Screening crystals of space group Imma for a given Debye temperature

Which of the 12 crystals of space group Imma has a Debye temperature of 236.08 K, to within 10.00 K? Calculations with PET-OMAD-S in UPET answer this, taking one candidate at a time. Values of volume per atom for the candidates, from earlier calculations:

```
candidate   volume per atom (Å³)
AlCuW                      13.23
Cd2AgCCl                   17.82
ZrSnS4                     22.93
ZrTaW                      18.53
Mg3ZnTeSe3                 21.27
Hf4SiC                     18.68
K2Li2SeS                   22.41
TiCoCuO4                    9.82
AlGaH6                     12.08
TaVRe                      15.34
HfSnS4                     22.67
MgSn2PbTe4                 30.54
```

In earlier results for crystals of space group Imma, the Debye temperature mostly falls as the volume per atom rises: a larger volume per atom goes with a lower Debye temperature. The candidates are chosen accordingly.

1. Starting with Cd2AgCCl, the calculated Debye temperature is 249.74 K.
2. The value is above the target, which calls for a larger volume per atom. ZrTaW, at 18.53 Å³, gives 230.39 K.

With this result the crystal matches the target of 236.08 K within the tolerance, and the search stops.